# Finding the strain along [010] under uniaxial stress that gives GaInSbAs (Pmm2) a set mean nearest-neighbour distance

Find, with PBE in VASP, the strain along [010] under uniaxial stress that gives GaInSbAs (Pmm2) a mean nearest-neighbour distance of 2.631 Å within 0.001 Å. Runs can be made at -1, 0, +1 and +2 % only.

At 0 %: 2.627 Å.

So far the value is too low, and stretching a crystal usually moves its atoms apart. This points to +2 %, giving 2.636 Å.

Drawing a straight line through the last two results gives roughly +0.9 %. The closest setting, +1 %, yields 2.631 Å.

The target of 2.631 Å is met within the tolerance, and the search stops here.